# Setting the strain along [010] under uniaxial stress to reach a wanted uniaxial stress for Si3Ge2C (Imm2)

In this exercise we ask at which strain along [010] under uniaxial stress the uniaxial stress of Si3Ge2C (Imm2) reaches 1.47 GPa, within 0.30 GPa. We answer it with GFN1-xTB calculations in tblite. Only the settings -2, -1, +1 and +2 % are open to us, so we work with these.

Our first try is at -2 %, and it comes out at -3.17 GPa. So far the result is too low. Here it helps that more stretching needs more tensile stress. Following that, we move to -1 %, which gives -1.54 GPa.

Using a linear estimate through the last two points gives about +0.8 %. The nearest setting is +1 %, and there the value is 1.47 GPa. That is within the tolerance of the target, so no further runs are needed.